Searching crystals that contain titanium for a wanted volume per atom

We look among 12 crystals that contain titanium for one with a volume per atom of 19.973 Å³, within 0.600 Å³. Each candidate is calculated separately with PET-MAD-S 1.6 in UPET. The table lists the mean atomic mass of the candidates, which is known in advance.

```
candidate  structure  mean atomic mass (u)
TiRu5W4       P4/mmm                128.86
TiNbAl6         C2/m                 37.83
Zr2TiGeO8        I-4                 35.91
TiW            Fd-3m                115.85
ZrTiN2        P4/mmm                 41.78
Zr2HfTiO8       Cmmm                 44.73
Ti4NbN5         I4/m                 35.44
Zr2Ti3            Cm                 65.21
TiRu2WO8        P2/m                 46.82
TiZnI6           R-3                109.33
TiAg4Se4       I-42m                 88.36
TiMoSi2         Pmmm                 50.00
```

Previous results for crystals that contain titanium indicate that the volume per atom is mostly larger when the mean atomic mass is higher. That helps us choose among the candidates. For Zr2HfTiO8, the first crystal we calculate, the volume per atom is 12.153 Å³. With the value too low, the next choice is TiAg4Se4, which has a higher mean atomic mass of 88.36 u and gives 25.044 Å³. The linear estimate through the last two points is a mean atomic mass of about 71.20 u. We calculate Zr2Ti3, whose mean atomic mass of 65.21 u is closest, and get 19.962 Å³. The search ends here, since this is the crystal we wanted.